The task here is to find the biaxial strain in the (001) plane at which NiPtSiGe (Pm) has a density of 10.219 g/cm³, allowing 0.020 g/cm³ either way. The calculations use PET-MAD-S 1.6 in UPET. I can only run the calculation at the following settings: -2.4, -1.2, 0, +1.2 and +2.4 %.

I start with a run at 0 % and obtain 10.341 g/cm³.

My result is too high at this point. Since stretching a crystal usually lowers its density, the next setting should be +2.4 %. It gives 10.120 g/cm³.

From the last two runs, a straight line suggests about +1.3 %. I take +1.2 %, the nearest available setting, which gives 10.225 g/cm³.

This is within the tolerance, so the search ends here.